## Minimum direct gap of Al2GaInS5O (P1) as a function of biaxial strain in the (001) plane

PBE calculations with CP2K locate the biaxial strain in the (001) plane giving Al2GaInS5O (P1) a minimum direct gap of 1.731 eV (tolerance 0.040 eV). All crystal structures had been relaxed with PBEsol prior to these calculations. The accessible settings are restricted to -3, -1.5, 0, +1.5 and +3 %.

The first run, at +1.5 %, gives 1.338 eV. Since the result is too low and a single run fixes no direction, +3 % is tried next and gives 1.081 eV. The last step moved the wrong way. The next run, at 0 %, gives 1.562 eV. From a straight line through the last two points, the target lies near -1.1 %. The run at -1.5 %, closest to it, yields 1.719 eV. This is within tolerance, and the search ends.